The aim is the biaxial strain in the (001) plane that brings the mean nearest-neighbour distance of Hg5Te3Se2 (C2) to 2.7595 Å within 0.0020 Å. The calculations use PBE in Quantum ESPRESSO 7.5. Calculations are available only at -3, -1.5, 0, +1.5 and +3 %.

The first run, at 0 %, gives 2.7689 Å. The value so far is too high. Since stretching a crystal usually moves its atoms apart, the next run used −3 %, which gave 2.7474 Å. A straight line through the last two runs reaches the target at about −1.3 %. The nearest available setting, −1.5 %, gives 2.7588 Å. This value falls within the tolerance, and no further runs are needed.